## A target band gap among crystals that contain lithium

We look for a crystal among 13 crystals that contain lithium whose band gap is 5.7 eV, to within 0.2 eV. Each candidate is calculated in turn, using BLYP in SIESTA 5.4.2.

Earlier calculations provide one mean nearest-neighbour distance per candidate. The table lists these values.

| candidate | structure | mean nearest-neighbour distance (Å) |
|---|---|---|
| LiMgP | P4/nmm | 2.543 |
| NaLiTaNbO6 | C2 | 2.022 |
| BaLi | CsCl type | 3.795 |
| Li4CdP2 | R-3m | 2.552 |
| Li3TaO4 | Pmn2_1 | 1.931 |
| Li3PO4 | Pmn2_1 | 1.728 |
| Li3Ag | Fm-3m | 2.801 |
| Li2Mg | Cmcm | 2.947 |
| LiTaO3 | P4/mbm | 2.082 |
| Li3VO4 | Pmn2_1 | 1.841 |
| Li2AgCl3 | C2/m | 2.644 |
| LiNb2AgO6 | R3 | 1.986 |
| LiBeP | P4/nmm | 2.367 |

The choice of candidates follows a trend seen in earlier results for crystals that contain lithium. In these, a larger mean nearest-neighbour distance usually comes with a smaller band gap. First, NaLiTaNbO6 is calculated. The result is 3.7 eV. Too low, so we move to a smaller mean nearest-neighbour distance. The candidate is Li3PO4, at 1.728 Å. The calculation yields 5.7 eV. This matches the target of 5.7 eV within the tolerance. It is the crystal that was sought.